In this part I wanted to find out which of 12 crystals of three elements has a band gap of 3.25 eV, within 0.20 eV. I calculated the band gap for one candidate at a time with HSE06+D3(BJ) in VASP. Before these calculations, I had relaxed the crystal structures with r2SCAN.

Before calculating anything, I listed the known mean atomic mass of every candidate.

```
candidate                  mean atomic mass (u)
GaInO3 (P6_3/mmc)                            47
ZnAuAs (half-Heusler)                       112
GaInSb2 (P-4m2)                             107
ZnHgSe2 (P3m1)                              106
CdSnAs2 (I-42d)                              95
SrSnO3 (cubic perovskite)                    51
Li2AgBi (F-43m)                              83
BiSeI (Pnma)                                138
CsCaH3 (cubic perovskite)                    35
GaIn5As6 (P3m1)                              91
GaInSb2 (R-3m)                              107
LiGe2N3 (Cmc2_1)                             32
```

I chose the next candidate based on earlier results for crystals of three elements, where a higher mean atomic mass usually comes with a smaller band gap.

The first candidate I calculated was ZnAuAs, and its band gap came out as 0.00 eV. The value was too low. I therefore picked GaInO3, with a lower mean atomic mass of 47 u, and got 3.24 eV. This crystal is the one I was looking for, so the search ended there.